**Searching crystals that contain gallium for a given formation energy**

The search covers 14 crystals that contain gallium, looking for a formation energy of -2.029 eV/atom give or take 0.080 eV/atom. Each candidate is calculated in turn, with r2SCAN in VASP 6.6.1.

Below are the candidates and their already known mean atomic mass.

| candidate | mean atomic mass (u) |
|---|---|
| YSc8Ga2BiN12 (C2/m) | 40.2 |
| Ga2CdPbAs4 (I-42m) | 94.8 |
| AlGaInBiSb4 (Ama2) | 113.4 |
| Mg2Al3GaO8 (R-3m) | 23.4 |
| AlGaInP3 (I4mm) | 50.7 |
| GaInAsP3 (P3m1) | 58.7 |
| Al2GaP2N (Imm2) | 33.3 |
| AlGaTeS2 (P4_3) | 57.7 |
| NaGaO2 (R-3m) | 31.2 |
| Ga2TeSe2 (I4_1md) | 85.0 |
| ScAlGa6N8 (C2/m) | 37.6 |
| GaInP2 (P4/mmm) | 61.6 |
| Ga2PbTe4 (Cccm) | 122.4 |
| Sc2AlGaS6 (Cm) | 37.9 |

Earlier results for crystals that contain gallium show that those with a higher mean atomic mass mostly have a higher formation energy. This guides the choice here, though the rule is drawn from crystals that contain gallium only.

1. The first candidate is Ga2TeSe2, with a formation energy of -0.619 eV/atom.
2. Too high. The next candidate should have a lower mean atomic mass, so ScAlGa6N8 (37.6 u) is tried. It gives -0.592 eV/atom.
3. This breaks the rule of thumb, as ScAlGa6N8 lies further from the target. Mean atomic mass is not everything, so the search carries on. Since the value is too high, Mg2Al3GaO8 is chosen for its lower mean atomic mass of 23.4 u. Its result is -3.086 eV/atom.
4. On a linear estimate the target needs a mean atomic mass of about 29.4 u. Among the remaining candidates, NaGaO2 is closest at 31.2 u. Its result is -2.085 eV/atom.

That result meets the target of -2.029 eV/atom, and the search stops after four runs.